Searching crystals that contain tungsten for a target Young's modulus

Which of 11 crystals that contain tungsten has a Young's modulus of 148.6 GPa, within 2.0 GPa? Each candidate is calculated in turn. The calculations use PET-OMAD-S+D3(BJ) in UPET 0.3.1.

For each candidate, the mean nearest-neighbour distance is known from previous calculations. The table collects these values.

| candidate | structure | mean nearest-neighbour distance (Å) |
|---|---|---|
| WMoTe2SeS | Pmn2_1 | 2.527 |
| WMo2Si6 | C222 | 2.526 |
| W2Mo2TeSe7 | Pm | 2.522 |
| W5Se4S6 | Cm | 2.417 |
| GaWBiO6 | P312 | 1.977 |
| W4Te3Se5 | Cm | 2.561 |
| W2TeS3 | Pmn2_1 | 2.440 |
| LiInW2O8 | P2 | 1.882 |
| WMo3S8 | P-6m2 | 2.381 |
| W3MoSe2S6 | Cm | 2.405 |
| WMoTe2S2 | P-6m2 | 2.553 |

Earlier results cover crystals that contain tungsten. In them, a lower Young's modulus usually accompanies a larger mean nearest-neighbour distance. That trend guides which candidate comes next.

W5Se4S6 is calculated first. Its Young's modulus is 121.8 GPa. The result is below the target. So a crystal with a smaller mean nearest-neighbour distance comes next: WMo3S8, at 2.381 Å. It yields 128.5 GPa. That is too low. The next candidate has a smaller mean nearest-neighbour distance. It is GaWBiO6, with a mean nearest-neighbour distance of 1.977 Å. It gives 160.4 GPa. No crystal was found. By the guiding rule, the mean nearest-neighbour distance should lie between 1.977 Å and 2.381 Å. None of the remaining candidates has a mean nearest-neighbour distance in that window. The nearest value was 160.4 GPa, for GaWBiO6. The target was 148.6 GPa.